Finding the biaxial strain in the (0001) plane that gives ZrPCl (P3m1) the wanted mean nearest-neighbour distance

We need the biaxial strain in the (0001) plane that brings the mean nearest-neighbour distance of ZrPCl (P3m1) to 2.564 Å, within 0.001 Å. Runs are made with PET-OMat-S+D3(BJ) in UPET. The calculations cover -1.6, -0.8, 0, +0.8 and +1.6 %. No other settings are available.

Start at 0 %. Result: 2.574 Å. It is known that stretching a crystal usually moves its atoms apart. The value is too high, so -1.6 % is the next setting. It gives 2.563 Å. This falls within the tolerance, and the search is done.